This section describes a search among 15 crystals of space group C2 for a formation energy of -1.28 eV/atom, allowing 0.08 eV/atom. Candidates are calculated one at a time with SevenNet-0+D3(BJ) in SevenNet.

Before the search begins, the mean atomic mass is known for all candidates. The values are listed below.

```
candidate,mean atomic mass (u)
Sn3CO8,41.34
ZnHg2Se3,117.25
MgZn2Cd3O6,49.02
MgCd5O6,56.86
Si2GeSnO8,31.29
MgZn4CdO6,41.19
TiSi3O8,21.68
Al3Ga4As7,63.16
In4Cu3AgS8,63.39
Rb2GePbO4,64.35
BiSbBr6,101.27
Zn2Cd3Sn3O8,59.51
Ge3CO8,29.82
Ga2In3Sb5,109.27
Ga3AsP2O12,29.89
```

We know from earlier results that, within crystals of space group C2, a higher mean atomic mass usually comes with a higher formation energy, and we let this guide the choice.

1. The first candidate is Al3Ga4As7. Its formation energy is -0.37 eV/atom.
2. To bring the value down, the next candidate is Ga3AsP2O12, with a lower mean atomic mass, namely 29.89 u. Its result is -1.97 eV/atom.
3. A linear estimate based on the last two points places the target at a mean atomic mass of roughly 44.24 u. We therefore calculate Sn3CO8, whose mean atomic mass of 41.34 u is closest, and obtain -1.46 eV/atom.
4. Drawing a straight line through the last two results, we expect the target near a mean atomic mass of 45.38 u. The closest remaining candidate is MgZn2Cd3O6 (49.02 u), which yields -1.45 eV/atom.
5. Since the value is too low, we choose MgCd5O6, which has a higher mean atomic mass of 56.86 u. The calculation yields -1.31 eV/atom.

Since the result falls within the tolerance, the search ends with this crystal.